The aim is to identify, among 15 crystals of space group Imma, one with a Debye temperature of 291 K within 20 K, and to this end the candidates are calculated one at a time with SevenNet-l3i5 in SevenNet 0.13.0.

As a starting point, the table below collects the mean nearest-neighbour distance of each candidate, as obtained in earlier calculations.

```
candidate	mean nearest-neighbour distance (Å)
TiVC2	2.11
TiCoIr	2.54
Y2ZrHfO7	2.14
ScFeCo	2.54
BaSrCl2F2	2.77
LaYHf2O7	2.14
MgGaInO4	2.05
BaYO3	2.35
NaSnS2	2.72
GaBiO3	2.09
MgAlGaO4	1.96
CdAl2O4	1.90
ScAlO3	1.93
TiMoN	2.08
CoIrMo	2.54
```

Earlier results for crystals of space group Imma show that those with a larger mean nearest-neighbour distance mostly have a lower Debye temperature, and this trend guides the choice of candidates. The search begins with MgGaInO4, whose Debye temperature comes out as 492 K. The result lies above the target, so the next candidate should have a larger mean nearest-neighbour distance. This is BaYO3, whose mean nearest-neighbour distance is 2.35 Å, and it yields 330 K. Because the value exceeds the target, ScFeCo is tried next, since its mean nearest-neighbour distance of 2.54 Å is larger. It returns 322 K. Since this is too high, a crystal with a larger mean nearest-neighbour distance is taken next: NaSnS2, with a mean nearest-neighbour distance of 2.72 Å, which gives 293 K. The search therefore ends with this crystal, which matches the target of 291 K after four runs.